### Which of the films that contain germanium has the work function I need

The question is which of 17 films that contain germanium has a work function of 4.80 eV, within 0.04 eV. I calculated candidates one at a time using PBE in GPAW.

The table below gives the mean nearest-neighbour distance of each candidate, taken from earlier calculations.

| candidate | crystal structure | film | mean nearest-neighbour distance (Å) |
|---|---|---|---|
| SrGe2(11-20) | CdI2 type | 8.4 Å | 2.8009 |
| MoSiGe(010) | P2_1/m | 3.4 Å | 2.4713 |
| Ge2Pb3(0001) | – | 15 Å, Ge at the surface | 3.1485 |
| NiPd2IrGe2(001) | P-4m2 | 12.9 Å | 2.4974 |
| BeGeAsP(11-20) | R3m | 5.7 Å | 2.2353 |
| Si6GeC(010) | Cm | 5.6 Å | 2.1073 |
| Si2Ge3Pb(11-20) | P3m1 | 4.1 Å | 2.4671 |
| TaGe2(0001) | P6_222 | 6.8 Å | 2.6702 |
| MnGaGe(001) | P4/nmm | 17.6 Å | 2.5788 |
| W5Si5Ge3C2(110) | – | 12 Å, C at the surface | 2.2965 |
| Ni2SiGe(100) | Pmn2_1 | 10.2 Å | 2.3006 |
| ScAuGe(11-20) | P6_3mc | 4.4 Å | 2.7147 |
| Rh3SiGe2(100) | – | 9 Å, Si at the surface | 2.4180 |
| PdGe(001) | Pnma | 6.3 Å | 2.5109 |
| GeAs(100) | I4mm | 13.1 Å | 2.5170 |
| SrLaGe4(11-20) | – | 8 Å, La at the surface | 2.7775 |
| Rh3Ge2Sb(100) | – | 9 Å, Sb at the surface | 2.5202 |

Among films that contain germanium, a larger mean nearest-neighbour distance has mostly gone with a smaller work function in earlier results, so I let that guide which candidate to try.

1. The first candidate is MoSiGe(010), and its work function comes out as 4.51 eV.
2. To bring the value up I chose W5Si5Ge3C2(110), with a smaller mean nearest-neighbour distance (2.2965 Å). It gives 4.44 eV.
3. For W5Si5Ge3C2(110) the value went the wrong way despite its mean nearest-neighbour distance. The rule of thumb does not hold every time, and I carried on. To bring the value up I chose Si6GeC(010), with a smaller mean nearest-neighbour distance (2.1073 Å). It gives 4.82 eV.

That is close enough to 4.80 eV, so the search ends with this crystal.